The target is a Debye temperature of 250.8 K, within 10.0 K. There are 16 crystals of space group Pmm2 to choose from. Candidates are calculated one by one, using SevenNet-l3i5 in SevenNet. We start from known values. Earlier calculations give the mean nearest-neighbour distance of all candidates, listed here.

| candidate | mean nearest-neighbour distance (Å) |
|---|---|
| MnCoNi3Pd3 | 2.562 |
| Ba2SrZr3O9 | 2.258 |
| TiVN2 | 2.082 |
| Cd4Te3S | 2.729 |
| In2Ni6BiSb | 2.530 |
| Ta5NbHgSn | 2.723 |
| PtIrW2 | 2.764 |
| TaWMo2As2P2 | 2.487 |
| Ti2SnPb3O9 | 2.026 |
| AlNi2Cu3AgSn | 2.626 |
| Ge7Pb | 2.531 |
| KLaZr2O6 | 2.198 |
| Ni3Pd3Sn2 | 2.700 |
| KLaHf2O6 | 2.187 |
| Mg3Cd3Cu2O8 | 2.087 |
| InCdAg2 | 2.966 |

Among crystals of space group Pmm2, a larger mean nearest-neighbour distance mostly goes with a lower Debye temperature. Earlier results show this. We use it to pick the next candidate.

First comes TiVN2. Its result is 778.8 K.

Too high. The next candidate needs a larger mean nearest-neighbour distance. That is InCdAg2, at 2.966 Å. Its result is 109.1 K.

A linear estimate from the last two results gives a mean nearest-neighbour distance of about 2.779 Å. PtIrW2 is nearest among those left. Its mean nearest-neighbour distance is 2.764 Å, and it gives 224.5 K.

A straight line through the last two results puts the target at a mean nearest-neighbour distance of about 2.718 Å. Among the crystals left, Ta5NbHgSn comes nearest, at 2.723 Å. It gives 202.3 K.

This step went the wrong way. Ta5NbHgSn was chosen for its mean nearest-neighbour distance, but the result moved away. The mean nearest-neighbour distance alone does not decide. The search continues. Since the result is too low, Ni3Pd3Sn2 is chosen next for its smaller mean nearest-neighbour distance of 2.700 Å. Its calculated value is 249.2 K.

The value lies within the tolerance. The crystal we wanted has been found.